Finding the biaxial strain in the (11-20) plane that gives Li2TaSbO6 (R3) a target density

We determine, through calculations with PBEsol in VASP, the biaxial strain in the (11-20) plane at which the density of Li2TaSbO6 (R3) equals 6.676 g/cm³ within 0.020 g/cm³. Runs were possible at -1.2, 0, +1.2 and +2.4 % and at no other settings, which limits the question to these points.

Starting at 0 %, the calculation returns 6.560 g/cm³. The value so far was too low. Because stretching a crystal usually lowers its density, the next run used -1.2 %, which gave 6.676 g/cm³. This lies within the tolerance, so the search ends here.